Data on Si4GeSnN8 (Pm): volume per atom versus biaxial strain in the (001) plane

This section follows a search for the biaxial strain in the (001) plane that brings the volume per atom of Si4GeSnN8 (Pm) to 11.82 Å³, with a tolerance of 0.03 Å³, based on PBE runs in VASP. Runs are available at -3, -2, -1 and 0 % and at no other settings, which means the setting in question can only be one of these.

A first calculation at 0 % yields 11.88 Å³.

It is known that stretching a crystal usually gives it more volume. With the current value too high, this pointed the search toward -1 %, and the run there gave 11.73 Å³.

No available setting met the tolerance. The target 11.82 Å³ lies between the results for -1 % and 0 %, which are neighbours among the settings, but neither came close enough. The nearer of the two is 0 %, at 11.88 Å³, and a straight line between the two results reaches the target at about -0.4 %.